**Choice of pressure for a target lattice parameter a of BaSrZr2O6 (P4/mmm)**

The aim is to find the pressure at which the lattice parameter a of BaSrZr2O6 (P4/mmm) reaches 4.136 Å, within 0.003 Å. Calculations with PET-OMat-S in UPET are used. Only the settings 0, 2, 4, 6 and 8 GPa are accessible to the calculations.

A first run at 0 GPa gives 4.204 Å.

The current value is too high, and pressure usually shortens the lattice parameters. The search therefore moves to 2 GPa, which yields 4.186 Å.

A straight line through the last two runs reaches the target at about 7.6 GPa. The nearest available setting, 8 GPa, gives 4.137 Å.

This is within tolerance of the target, 4.136 Å, and the search ends after three runs.

The runs, listed in the order in which they were made:

```
pressure (GPa)  a (Å)
0               4.204
2               4.186
8               4.137
```